Which of 9 crystals of two elements has a Young's modulus of 357.73 GPa, within 10.00 GPa? We calculate the Young's modulus for one candidate at a time with PBEsol in the unnamed code.

We already know the mean nearest-neighbour distances from earlier calculations. They are:

| candidate | mean nearest-neighbour distance (Å) |
|---|---|
| CoMo2 (I4/mcm) | 2.465 |
| PdSe (rock salt) | 2.598 |
| CuPt7 (Fm-3m) | 2.745 |
| VAg3 (P4/mmm) | 2.770 |
| GeC (zinc blende) | 1.977 |
| InS (Pnnm) | 2.517 |
| RbIn (Fd-3m) | 3.527 |
| Nb3Cu2 (I4/mmm) | 2.661 |
| CoAu3 (Cu3Au type) | 2.805 |

In crystals of two elements, a larger mean nearest-neighbour distance tends to come with a lower Young's modulus. Earlier results show this, and it steers the next pick. We start with InS, which gives 51.32 GPa. Since the value is too low, the next candidate has a smaller mean nearest-neighbour distance. That is GeC, with 1.977 Å. Its result is 357.08 GPa. That matches the target of 357.73 GPa. The search ends here.